# Screening crystals of space group P-6m2 for a target linear thermal expansion coefficient at 300 K

The question here is which of 11 crystals of space group P-6m2 has a linear thermal expansion coefficient at 300 K of 14.9 ×10⁻⁶/K, to within 0.4 ×10⁻⁶/K. I calculated the linear thermal expansion coefficient at 300 K of the candidates one after another with PBEsol, using VASP.

Table 1 lists the bulk modulus of each candidate, taken from earlier calculations.

```
candidate  bulk modulus (GPa)
ZrTiN2                    272
Al2CuIr                   161
Al3Pt                     113
Ta2NbN3                   356
ZrMoN2                    301
Al3Ag                      92
BaScGeH                    50
SiGe                       81
BaAgAs                     53
ZrWC2                     308
Al2NiCu                   137
```

The choice of candidates was guided by earlier results for crystals of space group P-6m2, in which a higher bulk modulus was mostly accompanied by a smaller linear thermal expansion coefficient at 300 K.

I began with Al2NiCu and found a linear thermal expansion coefficient at 300 K of 14.0 ×10⁻⁶/K. Since the result is below the target, the next candidate was Al3Pt, with a lower bulk modulus of 113 GPa. This gave 15.0 ×10⁻⁶/K. The crystal thus meets the criterion, and the search was complete after two runs.